Search among crystals of space group R3m for a target elastic constant C11

Which of 11 crystals of space group R3m has an elastic constant C11 of 153.9 GPa within 10.0 GPa? Candidates are calculated one after the other with PBE in VASP 6.6.1.

Values of mean nearest-neighbour distance for each candidate, from earlier calculations, are listed below.

| candidate | mean nearest-neighbour distance (Å) |
|---|---|
| Mg2BeCd2Te5 | 2.72 |
| Zn4CdTe2S3 | 2.43 |
| Cd5Se4S | 2.65 |
| AlInO3 | 1.96 |
| YSc2AlN4 | 2.24 |
| SrCaNCl | 2.65 |
| TaMoN | 2.16 |
| AlGaIn2Sb4 | 2.74 |
| NaSbSeS | 2.86 |
| AgSbS2 | 2.58 |
| Si6GeSn | 2.42 |

For crystals of space group R3m, earlier results indicate that a larger mean nearest-neighbour distance mostly goes with a lower elastic constant C11. The next candidate is chosen on this basis.

1. Starting with SrCaNCl, the result is 104.5 GPa.
2. Too low. Moving to a smaller mean nearest-neighbour distance, the next run is AgSbS2 (mean nearest-neighbour distance 2.58 Å), with a result of 74.3 GPa.
3. AgSbS2 moved the result away from the target. The mean nearest-neighbour distance is evidently an incomplete guide, and the search continues. Since the value is below the target, Si6GeSn is chosen next for its smaller mean nearest-neighbour distance of 2.42 Å. It yields 150.8 GPa.

The result matches the target, which identifies this crystal as the one sought and ends the search.